Which of 12 crystals of space group P2/m that contain oxygen has a mean nearest-neighbour distance of 1.97 Å, within 0.01 Å? Calculations with PBEsol in Quantum ESPRESSO, one candidate at a time, can find out. Already on hand for all candidates is the mean atomic mass, given below.

```
candidate    mean atomic mass (u)
Li2CoGeO4                      26
Sc2CuAgO4                      41
LiAl10CuO16                    21
GaInCd4O6                      61
GeSn3O8                        46
Mo2AsPO                        63
TaNb3O8                        49
Ag4OF                          78
GaInCu2O4                      47
HfGe3O8                        44
ScInCu2O4                      44
Zn2GaAgO4                      47
```

Earlier results for crystals of space group P2/m that contain oxygen show that those with a higher mean atomic mass mostly have a larger mean nearest-neighbour distance as well, which helps guide the choice.

The first candidate is GaInCd4O6, and its mean nearest-neighbour distance comes out as 2.19 Å. Since the value is above the target, Sc2CuAgO4 follows, its mean atomic mass of 41 u being lower. It returns 1.97 Å. This crystal fits, and the search ends here.